This search goes through 9 crystals of space group R3m one at a time, calculating the elastic constant C13 with PET-MAD-S 1.6 in UPET 0.3.1, until one reaches 25 GPa within 3 GPa.

The mean nearest-neighbour distance of each candidate is already known from earlier calculations:

| candidate | mean nearest-neighbour distance (Å) |
|---|---|
| SiSn3Pb | 2.734 |
| In2TeC | 2.369 |
| Si7Ge3 | 2.370 |
| TiVWC | 2.279 |
| Al5Sb3P2 | 2.497 |
| Ge2SnN4 | 1.979 |
| In5Sb3P2 | 2.663 |
| Ga5Sb3P2 | 2.478 |
| Cd2SnPb2Te5 | 3.126 |

Earlier results for crystals of space group R3m suggest that the elastic constant C13 is mostly lower where the mean nearest-neighbour distance is larger, and the search uses this as a guide.

We began with Ga5Sb3P2, which gives 29 GPa.

That is too high, so next is a crystal with a larger mean nearest-neighbour distance: Al5Sb3P2, at 2.497 Å. It gives 33 GPa.

The rule of thumb fails for Al5Sb3P2, whose result moved away from the target. Clearly the mean nearest-neighbour distance is not the whole story, and the search continues. Since the value exceeds the target, a candidate with a larger mean nearest-neighbour distance is chosen, namely In5Sb3P2 (2.663 Å). The calculation yields 31 GPa.

Too high. A larger mean nearest-neighbour distance should help, so SiSn3Pb (2.734 Å) comes next, giving 26 GPa.

This is the crystal sought, so the search ends here.